Sought: a crystal, out of 13 crystals of space group P4mm, whose volume per atom is within 0.30 Å³ of 12.58 Å³. Method: PBE+U. Program: VASP 6.6.1. One candidate per run.

Each candidate is listed with its mean atomic mass, which is already known.

| candidate | mean atomic mass (u) |
|---|---|
| SrTiO3 | 36.7 |
| HfTiPb2O6 | 73.7 |
| HfVPb2O6 | 74.0 |
| La3GdBr4O4 | 79.8 |
| Ba3EuF8 | 59.7 |
| KV2FeO6 | 29.3 |
| Sr3CaMn2O8 | 38.6 |
| Gd2Al6CuHg | 74.1 |
| K2MnCuF6 | 31.1 |
| PrEuGa7Co | 84.0 |
| LaEuGa7Ni | 83.8 |
| EuScNi4B4 | 47.5 |
| ZrMnPb2O6 | 65.7 |

Trend for crystals of space group P4mm from earlier results: higher mean atomic mass, mostly larger volume per atom. The search follows this trend. First, PrEuGa7Co is calculated, giving 19.89 Å³. The value is above the target. The next candidate, Sr3CaMn2O8, has a lower mean atomic mass (38.6 u) and gives 12.94 Å³. Linear estimate from the last two points: target at a mean atomic mass of about 36.2 u. Closest remaining candidate: SrTiO3, at 36.7 u. Result: 12.43 Å³. This meets the target within the tolerance, and the search among the crystals ends here.